We sought the strain along [11-20] under uniaxial stress at which the uniaxial stress of ZnS (P6_3mc) reaches 1.436 GPa, within 0.200 GPa, using r2SCAN calculations in the unnamed code. Runs can be carried out only at -2, -1, +1 and +2 %, with no intermediate settings.

The first run, at -2 %, gives -2.011 GPa. With the current value too low, the choice of the next setting follows from the fact that more stretching needs more tensile stress. Accordingly, -1 % is calculated next and yields -0.986 GPa. The linear estimate based on the last two runs is about +1.4 %, and the closest setting that can be used, +1 %, gives 0.954 GPa. This moves toward the target without reaching it, and the next run, further on at +2 %, yields 1.870 GPa. Between the neighbouring settings +1 % and +2 %, the result passes through the target of 1.436 GPa, yet neither of them lies within the tolerance. The setting +2 % comes closest, giving 1.870 GPa, and a straight line between the two results reaches the target at about +1.5 %.